## Searching among crystals of three elements for a target formation energy

We search 14 crystals of three elements for one with a formation energy of -0.6030 eV/atom to within 0.0700 eV/atom. Candidates are calculated one after another using r2SCAN+D3(BJ)-ATM in the unnamed plane-wave code. Values of the volume per atom are already available for all candidates from earlier calculations and are summarized in the following table.

| candidate | structure | volume per atom (Å³) |
|---|---|---|
| SnSiO4 | P-42_1m | 9.77 |
| InOF | Fddd | 12.55 |
| CuBiCl4 | C2/m | 25.52 |
| TaPO4 | Cmcm | 10.87 |
| SrCdO2 | P4/mmm | 14.93 |
| Al2PN | R3m | 14.88 |
| MgZn2O3 | P3m1 | 11.72 |
| MgZn4O5 | Imm2 | 11.71 |
| ZrTiO4 | I-4m2 | 12.80 |
| GaIn4P5 | R3m | 24.39 |
| BiVO4 | I4_1/amd | 14.22 |
| ZnSiO3 | R3c | 8.32 |
| Al3AsP2 | P3m1 | 21.08 |
| Zn5Te4Se | R3m | 27.02 |

In crystals of three elements, as earlier results show, those with a larger volume per atom mostly also have a higher formation energy. The search is directed accordingly.

The search begins with ZrTiO4. Its formation energy is -3.4985 eV/atom. The result lies below the target. Moving to a larger volume per atom, we calculate CuBiCl4 (volume per atom 25.52 Å³) and find -0.9055 eV/atom. A straight line through the last two results puts the target at a volume per atom of about 27.00 Å³. Of the crystals left, Zn5Te4Se comes nearest, with 27.02 Å³, and gives -0.5827 eV/atom. No further crystals need to be examined, since this one meets the target within the tolerance.